Which of 13 crystals that contain rubidium has a band gap of 8.3 eV, within 0.3 eV? The band gap is calculated for one candidate at a time, with PBE0 in VASP 6.6.1. These calculations start from structures relaxed with a different method, PBEsol. The table below gives the mean atomic mass of each candidate, which is already known.

| candidate | structure | mean atomic mass (u) |
|---|---|---|
| Cs2RbInF6 | Fm-3m | 58.0 |
| Rb2TaNbO6 | Fm-3m | 54.1 |
| Rb2MnF6 | Fm-3m | 37.8 |
| RbK2BiI6 | Fm-3m | 113.4 |
| RbAlF4 | P4/mbm | 31.4 |
| Rb2Ca2BrCl5 | Cmmm | 50.8 |
| RbLi2BiI6 | Fm-3m | 107.0 |
| CsRbTlSbCl6 | F-43m | 75.7 |
| RbGeI2Br | Cm | 98.4 |
| RbNa2BiI6 | Fm-3m | 110.2 |
| CsRbNaScF6 | P4_2/mmc | 40.0 |
| CsRbSnF6 | P3m1 | 50.1 |
| Rb2Te | antifluorite | 99.5 |

For crystals that contain rubidium, earlier results link the mean atomic mass and the band gap. A higher mean atomic mass mostly means a smaller band gap. The choice of candidates follows this rule.

First, RbK2BiI6 is calculated. The result is 4.3 eV.

The value falls short of the target. CsRbTlSbCl6, whose mean atomic mass is lower at 75.7 u, is calculated next. It gives 2.5 eV.

The result for CsRbTlSbCl6 moved away from the target, against the rule of thumb. So the mean atomic mass is not all that counts. The search goes on. Since the value is too low, we move to a lower mean atomic mass. The candidate is RbAlF4 (31.4 u), which gives 10.2 eV.

The last two results, on a straight line, put the target near 42.3 u in mean atomic mass. The nearest remaining candidate, CsRbNaScF6 (40.0 u), gives 10.2 eV.

The result is above the target. The next choice is Cs2RbInF6, with a higher mean atomic mass of 58.0 u. It gives 8.3 eV.

This crystal meets the target. The search took five runs.